Identification of a crystal with a given minimum direct gap among crystals that contain carbon

Calculations with PBEsol in Quantum ESPRESSO are used to find, among 13 crystals that contain carbon, one with a minimum direct gap of 0.47 eV within 0.10 eV. Each calculation treats a single candidate.

Earlier calculations provide the formation energy for all candidates. These values are collected below.

```
candidate  structure  formation energy (eV/atom)
Cs4AgRhC4      P-3m1                        0.23
Si3GeC4           Cm                       -0.11
Si7GeC8          R3m                       -0.19
AlSiCN          P3m1                       -0.85
Fe3RuC4           R3                        0.50
SrCN2           R-3m                       -0.91
VInC2         P6_3mc                        0.67
LiBC        P6_3/mmc                       -0.40
LiInC       P6_3/mmc                        0.67
Ti2CN4         P-3m1                       -0.97
VAlC2         P6_3mc                        0.16
BaCO3           C2/m                       -2.33
NaAsCO           R3m                       -0.34
```

Within crystals that contain carbon, those with a higher formation energy have in earlier results mostly shown a smaller minimum direct gap. The next candidate is chosen with this in mind. LiInC is calculated first and gives 0.27 eV. Since the value is too low, the search moves to a lower formation energy and takes Fe3RuC4 (0.50 eV/atom), which yields 0.45 eV. The crystal thus meets the target of 0.47 eV, and no further candidate is examined.